How to find the biaxial strain in the (001) plane that gives RbBr (rock salt) a wanted band gap

Our question is simple to state: what biaxial strain in the (001) plane brings the band gap of RbBr (rock salt) to 6.67 eV, to within 0.01 eV? Calculations with G0W0@PBE in ABINIT will tell us. The geometry of each crystal comes from an earlier relaxation with PBEsol, a separate method. Runs are available at -1, 0, +1 and +2 % and at no other settings.

Starting at -1 %, the calculation returns 6.78 eV.

The value from the first run, made at the end of the range, is too high. The remaining settings all lie on one side, so 0 % comes next. It yields 6.75 eV.

Drawing a straight line through the last two results, we expect the target near +2.7 %. We run at +2 %, the closest setting we can use, and get 6.67 eV.

That is within the tolerance, and no further runs are needed.